Minimum direct gap of SiH (P-3m1) as a function of number of layers

For SiH (P-3m1), which number of layers gives a minimum direct gap of 2.72 eV? Within 0.02 eV is close enough. Calculations with r2SCAN+D3(BJ) in VASP will tell. Runs are only possible at 1, 2, 3 and 5 layers.

Run one, at 5 layers, returns 2.39 eV.

The first setting was the outermost one available. Its value was too low. So the remaining choices all lie on one side. We try 2 layers next and obtain 2.55 eV.

Closer, but not there yet. Going further, to 1 layer, gives 2.73 eV.

That lies within the tolerance. The search is complete after three runs.